Selection of a crystal by maximum zone-centre phonon frequency without LO shift from crystals that contain vanadium

Which of 8 crystals that contain vanadium comes to a maximum zone-centre phonon frequency without LO shift of 756.7 cm⁻¹, within 6.0 cm⁻¹, was determined through successive PET-OMat-S calculations in UPET, one candidate per run. For each candidate, the mean nearest-neighbour distance had already been calculated. These values are as follows.

| candidate | structure | mean nearest-neighbour distance (Å) |
|---|---|---|
| VIr3O8 | Cmmm | 1.9674 |
| VGaC2 | R3m | 1.9221 |
| Ti5VN6 | C2/m | 2.0933 |
| HfTa2VO8 | C222 | 2.0123 |
| HfTiV2O8 | P2 | 1.9194 |
| TaVC2 | R-3m | 2.1522 |
| VMnZn | Ama2 | 2.3217 |
| Nb4V2C3N3 | C2/m | 2.1411 |

In earlier results for crystals that contain vanadium, the maximum zone-centre phonon frequency without LO shift mostly falls as the mean nearest-neighbour distance rises, and this relation guided which candidate came next.

For TaVC2, the first crystal calculated, the maximum zone-centre phonon frequency without LO shift is 677.9 cm⁻¹.

Since the value falls short of the target, the next candidate is Ti5VN6, whose mean nearest-neighbour distance is smaller at 2.0933 Å. Its result is 601.8 cm⁻¹.

The result for Ti5VN6 moved away from the target, contrary to the rule of thumb, which shows that the mean nearest-neighbour distance is not the only factor. As the value is below the target, VIr3O8 is chosen next for its smaller mean nearest-neighbour distance of 1.9674 Å, and it gives 723.1 cm⁻¹.

A linear estimate from the two latest results places the target near a mean nearest-neighbour distance of 1.9325 Å. The nearest remaining crystal is VGaC2 (1.9221 Å), which yields 753.1 cm⁻¹.

Its result meets the target of 756.7 cm⁻¹ within the tolerance, which identifies it as the crystal sought.